Runs in the unnamed code with PBEsol are used to find the share of Mg replaced by Zn at which the electronic permittivity of MgCN2 (R-3m) comes to 5.012, to within 0.080. The choice is restricted to 0, 33.3, 66.7 and 100 %.

At 66.7 %, the first calculation gives 4.439. The value is below the target. With only one run the direction is unclear, so 100 % is tried next, giving 5.023. This lies close enough to the target of 5.012, and the search stops after two runs.